Which of the crystals that contain hafnium has the wanted Young's modulus

Question: which of 11 crystals that contain hafnium has a Young's modulus of 241.15 GPa, within 10.00 GPa? We calculate the Young's modulus with r2SCAN in the unnamed plane-wave code, one candidate at a time. From earlier calculations, the volume per atom of each candidate is already known:

```
candidate   structure  volume per atom (Å³)
CaMgHf2P4      P4/mmm                19.315
Ba2HfTiO6        Amm2                13.905
Hf3Ta5N8         Amm2                10.934
HfTiC2       I4_1/amd                11.378
HfTi2C2N         I4mm                10.780
Hf4CN3          Pm-3m                11.802
HfNbB2           R-3m                13.059
HfTiAsC        P4/mmm                15.362
HfTiSi2Ge2       F222                15.885
HfTiCO         P4/mmm                10.962
HfWN2           P-6m2                10.954
```

For crystals that contain hafnium, earlier results point one way: a larger volume per atom mostly comes with a lower Young's modulus. The choice of candidate follows this. First candidate: HfTiC2. Its Young's modulus comes out at 446.54 GPa. Too high, so we go to a larger volume per atom: HfTiSi2Ge2 (15.885 Å³), which gives 242.00 GPa. That matches the target of 241.15 GPa, so this crystal is the one, found after two runs.